The question here is at which pressure the volume per atom of MgTa2O6 (P4_2/mnm) reaches 11.191 Å³, within 0.040 Å³. It is answered with PBEsol calculations in VASP 6.6.1. Calculations for this entry are available only at 0, 4, 8, 12 and 16 GPa.

The search begins at 12 GPa, where the result is 10.783 Å³. Given that pressure lowers the volume per atom, a result that is too low calls for a move toward 8 GPa. The run there gives 10.969 Å³. By a linear estimate from the last two runs, the target should lie near 3.2 GPa. Using the closest available setting, 4 GPa, gives 11.174 Å³. With this the result falls inside the tolerance, so no further runs are needed.